The goal is to find the pressure at which the lattice parameter a of GaSb (zinc blende) comes to 5.985 Å, give or take 0.006 Å. The tool for this is r2SCAN+D4, run in VASP 6.6.1. The calculations could be run only at 0, 1, 2, 3 and 4 GPa.

We start at 3 GPa. The result is 6.011 Å. So far the value is too high. Physics tells us that pressure usually shortens the lattice parameters. That points the search toward 4 GPa. The run there gives 5.983 Å. It lies within the tolerance of the target. No further run is needed.